## Searching crystals of space group Amm2 for a chosen minimum direct gap

We search 14 crystals of space group Amm2 for a minimum direct gap of 2.7 eV, within 0.1 eV. Candidates are calculated one by one with optB88-vdW in SIESTA 5.4.2.

Each candidate's volume per atom, taken from earlier calculations:

```
candidate,volume per atom (Å³)
Tl2ICl,36.677
GeSnO3,14.061
SnPbO3,14.512
LuHfAlO5,13.366
ZrTiPb2S6,24.844
Ga4AsP3,21.977
CrWO6,13.792
HfTiPb2S6,24.420
Ga4As3P,23.430
CrMoO6,14.228
Al4As3P,23.233
Zr3TiS8,20.319
KNbO3,13.195
K4Li2AsP,29.250
```

Earlier results on crystals of space group Amm2 show volume per atom and minimum direct gap moving in opposite directions in most cases. So a larger volume per atom points to a smaller minimum direct gap.

The first calculation, for Tl2ICl, gives a minimum direct gap of 1.6 eV. The result falls short of the target, so a smaller volume per atom is needed. K4Li2AsP has 29.250 Å³ and gives 1.0 eV. The result for K4Li2AsP moved away from the target, against the rule of thumb. So volume per atom is not all that counts. The search goes on. Since the value is too low, the next candidate has a smaller volume per atom. That is SnPbO3, with 14.512 Å³. Its result is 1.4 eV. Since the value is too low, the next candidate has a smaller volume per atom. That is KNbO3, with 13.195 Å³. Its result is 2.7 eV. This is the crystal we looked for.